**Screening crystals of space group Cmmm for a chosen value of the density of states near the Fermi level**

Which of 11 crystals of space group Cmmm has a density of states near the Fermi level of 0.22 states/eV per atom, to within 0.01 states/eV per atom? We calculate the density of states near the Fermi level with PBE+D3(BJ) in VASP, one candidate at a time.

The following table collects the mean nearest-neighbour distance of the candidates, as found in earlier calculations.

<table>
<tr><th>candidate</th><th>mean nearest-neighbour distance (Å)</th></tr>
<tr><td>OsI2Br2</td><td>2.55</td></tr>
<tr><td>ScAuH4</td><td>1.73</td></tr>
<tr><td>TiSiN2F2</td><td>1.90</td></tr>
<tr><td>CdHgH2F2</td><td>2.08</td></tr>
<tr><td>InAuH4</td><td>1.71</td></tr>
<tr><td>GaAuH4</td><td>1.61</td></tr>
<tr><td>GaAuBr4</td><td>2.61</td></tr>
<tr><td>AlAuH4</td><td>1.64</td></tr>
<tr><td>CuBiH4</td><td>1.77</td></tr>
<tr><td>Ni2Ir3Si3Ge2</td><td>2.41</td></tr>
<tr><td>Ni2Pt3Si3Ge2</td><td>2.42</td></tr>
</table>

Among crystals of space group Cmmm, a larger mean nearest-neighbour distance has mostly gone together with a higher density of states near the Fermi level in earlier results, and we use this to choose. The first candidate is InAuH4, with a density of states near the Fermi level of 0.08 states/eV per atom. The result lies below the target. We therefore move to TiSiN2F2, with a larger mean nearest-neighbour distance of 1.90 Å, and obtain 0.41 states/eV per atom. A linear estimate based on the last two results suggests a mean nearest-neighbour distance of about 1.79 Å. We therefore calculate CuBiH4, whose mean nearest-neighbour distance of 1.77 Å is the nearest remaining, and find 0.22 states/eV per atom. Since the result lies within the tolerance, this is the crystal sought and no further candidates need checking.